Using PBE in the unnamed plane-wave code, we search for the strain along [001] under uniaxial stress at which MnFeNi (I4mm) has a volume per atom of 11.12 Å³, to within 0.01 Å³. Calculations are available only at 0, +0.75, +1.5 and +2.25 %.

A first run at 0 % returns 11.09 Å³.

It is known that stretching a crystal usually gives it more volume. As the result was too low, the search moved to +0.75 % and obtained 11.12 Å³. This result lies within the tolerance, which ends the search after two runs.